## Screening crystals that contain zirconium for a target Debye temperature

Problem: which of 12 crystals that contain zirconium has a Debye temperature of 444.74 K, within 20.00 K? The Debye temperature is calculated for one candidate at a time with PET-OMat-S in UPET. Earlier calculations give the following values of volume per atom for the candidates.

| candidate | structure | volume per atom (Å³) |
|---|---|---|
| ZrTi3Nb2N6 | P4/mmm | 10.59 |
| ZrHfAlAsTe2 | P-4m2 | 21.87 |
| ZrCuPb | P6_3/mmc | 19.82 |
| ZrHf2TaN4 | Cmmm | 11.51 |
| Zr2VN3 | P-3m1 | 11.07 |
| Zr2TaWN2 | P4mm | 14.71 |
| ZrFe2Sn | Heusler | 15.18 |
| Zr3Hf | Cu3Au type | 23.02 |
| Zr3Ti2N5 | Immm | 11.18 |
| Ba2Zr2Hf3O12 | R-3 | 14.44 |
| ZrTiSiGe | Pmmm | 17.20 |
| ZrFe6Ge4 | R-3m | 13.55 |

For crystals that contain zirconium, a larger volume per atom mostly goes with a lower Debye temperature, as earlier results show. We use this to choose.

1. To start, we take ZrTi3Nb2N6, which gives 666.57 K.
2. To bring the value down, ZrTiSiGe is calculated (volume per atom 17.20 Å³, larger): 291.18 K.
3. Drawing a straight line through the last two points suggests a volume per atom of roughly 14.50 Å³. We take Ba2Zr2Hf3O12, with 14.44 Å³, and obtain 400.80 K.
4. From a linear estimate, the target corresponds to a volume per atom near 13.33 Å³. The closest remaining crystal is ZrFe6Ge4, at 13.55 Å³, and its result is 383.60 K.
5. Contrary to expectation, ZrFe6Ge4 takes us further from the target, a sign that volume per atom is not all that counts. We continue searching. To bring the value up, the next candidate has a smaller volume per atom: ZrHf2TaN4 (11.51 Å³). It returns 454.98 K.

Here we have found the crystal in question, and no further run is needed.